## Selecting among crystals with the wurtzite structure by minimum direct gap

Among 12 crystals with the wurtzite structure, one is to be found whose minimum direct gap equals 1.50 eV within a tolerance of 0.30 eV. The candidates are calculated one after another, with G0W0@LDA in ABINIT 10.8.3. The geometries were taken from an earlier relaxation carried out with PBEsol.

For all candidates, the mean atomic mass is known in advance. The values are as follows.

| candidate | mean atomic mass (u) |
|---|---|
| CuCl | 49.50 |
| AlSb | 74.37 |
| MgO | 20.15 |
| BAs | 42.87 |
| AlP | 28.98 |
| BP | 20.89 |
| MgTe | 75.95 |
| BeO | 12.51 |
| GaN | 41.87 |
| SnC | 65.36 |
| BN | 12.41 |
| AgH | 54.44 |

Among crystals with the wurtzite structure, a higher mean atomic mass has mostly been found to go with a smaller minimum direct gap. The choice of candidates is guided accordingly.

The first candidate is BP, and its minimum direct gap is found to be 3.63 eV. The value lies above the target. A candidate with a higher mean atomic mass is therefore needed, and GaN, with 41.87 u, is calculated, giving 3.24 eV. Since the result exceeds the target, the next candidate should have a higher mean atomic mass. AgH is chosen (54.44 u), and 2.63 eV is obtained. As the result is too high, AlSb is taken next, its mean atomic mass of 74.37 u being higher. The calculation gives 1.39 eV. The crystal sought has thus been found, after four runs.